**Point defects in crystals that contain arsenic: a search by change in volume per atom**

Which of these 10 point defects in crystals that contain arsenic has a change in volume per atom of 0.75 %, within 0.10 %? We calculate the change in volume per atom for one candidate at a time, using r2SCAN in the unnamed plane-wave code.

Before we start, it helps to look at the distance to the site's neighbours of each candidate. These values come from earlier calculations:

```json
[
  {"candidate": "Ge3As4", "crystal structure": "P31c", "defect": "C-doped, cell of 28 atoms", "mean distance to neighbours (Å)": 1.95},
  {"candidate": "Ca2Mg4AsN3", "crystal structure": "Cm", "defect": "Zn-doped, cell of 30 atoms", "mean distance to neighbours (Å)": 2.45},
  {"candidate": "Ga2In6As7P", "crystal structure": "Pm", "defect": "Ge-doped, cell of 32 atoms", "mean distance to neighbours (Å)": 2.60},
  {"candidate": "GaInBiAs", "crystal structure": "R3m", "defect": "Zn-doped, cell of 28 atoms", "mean distance to neighbours (Å)": 2.57},
  {"candidate": "InAs", "crystal structure": "zinc blende", "defect": "Na-doped, cell of 32 atoms", "mean distance to neighbours (Å)": 2.76},
  {"candidate": "ZnInAsTe", "crystal structure": "R3m", "defect": "Br-doped, cell of 28 atoms", "mean distance to neighbours (Å)": 2.85},
  {"candidate": "AlGa7As8", "crystal structure": "Pm", "defect": "Te-doped, cell of 32 atoms", "mean distance to neighbours (Å)": 2.70},
  {"candidate": "Al2SbAs", "crystal structure": "Cm", "defect": "16.7% Ge", "mean distance to neighbours (Å)": 2.68},
  {"candidate": "GaIn2SbAs2", "crystal structure": "P3m1", "defect": "Ge-doped, cell of 36 atoms", "mean distance to neighbours (Å)": 2.66},
  {"candidate": "GaInAsP", "crystal structure": "Cm", "defect": "Hg-doped, cell of 36 atoms", "mean distance to neighbours (Å)": 2.54}
]
```

Earlier results for point defects in crystals that contain arsenic show that those with a larger distance to the site's neighbours mostly have a larger change in volume per atom. We use this to guide our choice. First we calculate Al2SbAs with 16.7% Ge and get a change in volume per atom of 0.95 %. That is too high, so next we try a crystal with a smaller distance to the site's neighbours: Ge-doped GaIn2SbAs2, whose distance to the site's neighbours is 2.66 Å. It gives 0.70 %. So this is the crystal we were looking for, and the search stops here after two runs.